## Selecting one of the crystals of four elements by minimum direct gap

Which of 12 crystals of four elements has a minimum direct gap of 7.3 eV, within 0.1 eV? I calculated the minimum direct gap with PBE in VASP, one candidate at a time. For each candidate, the mean nearest-neighbour distance is already known from earlier calculations. I collect these values in the following table.

```
candidate,structure,mean nearest-neighbour distance (Å)
Sr2TaBiO6,Pmm2,2.11
MgPb4Te2Se3,R3m,3.07
Si2GeSnO8,Cmmm,1.84
SrBPF10,P-62m,1.62
Sr2NiTeO6,C2/m,2.04
GaHgS2Cl,P2/m,2.53
Ba2ScTaO6,Amm2,2.17
KLiTa2O6,R3,2.02
AlGa6InN8,P-42m,1.96
CsSnI2Cl,Pmmm,3.23
AlNi2SbO6,R3,1.97
Cs2TiGe3O9,P6_3/m,1.96
```

I relied on a trend seen in earlier results for crystals of four elements: where the mean nearest-neighbour distance is larger, the minimum direct gap mostly falls. I started with Cs2TiGe3O9, which gives 3.1 eV. The result lies below the target, so the next candidate was SrBPF10, with a smaller mean nearest-neighbour distance of 1.62 Å. Its result is 7.3 eV. This crystal meets the target of 7.3 eV, and I ended the search here.